## Which of the crystals of space group Pmmm has the wanted volume per atom

The question is which of 11 crystals of space group Pmmm has a volume per atom of 31.692 Å³, within 0.500 Å³. I calculated the volume per atom with PET-OMat-S in UPET, one candidate at a time. Known mean atomic mass for all candidates:

| candidate | mean atomic mass (u) |
|---|---|
| ZnInCuSb2 | 97.45 |
| Mg3PtTe2Se2 | 85.14 |
| Fe7Ni | 56.20 |
| TaNbV2Si4 | 61.01 |
| NiCuIrMo | 102.60 |
| NiCu3 | 62.33 |
| Mn3Fe3Ge2 | 59.70 |
| Sc2AlGaN4 | 30.33 |
| Pb6Te3SeS2 | 147.42 |
| Sc4AlInOs2 | 87.76 |
| Mn2Zn4FePt | 77.79 |

For crystals of space group Pmmm, earlier results suggest that those with a higher mean atomic mass mostly have a larger volume per atom too. That helps narrow down which candidate to try.

1. I started with Mn3Fe3Ge2, which gives 11.570 Å³.
2. Too low means going to a higher mean atomic mass. For Pb6Te3SeS2 (mean atomic mass 147.42 u) the result is 31.811 Å³.

This one meets the target of 31.692 Å³, so the search ends here after two runs.